The aim is a lattice parameter c of 5.43 Å for Sn (hcp), within 0.02 Å. The pressure required is searched for with PBE in VASP. No settings other than 0, 1.5, 3 and 4.5 GPa were considered in the runs.

Starting at 0 GPa, a value of 5.67 Å is obtained.

It is known that pressure usually shortens the lattice parameters. As the current value is too high, 1.5 GPa is run next and gives 5.42 Å.

This is within the tolerance, and the search is ended.

An interpolation between the runs gives about 1.44 GPa as the setting for exactly 5.43 Å.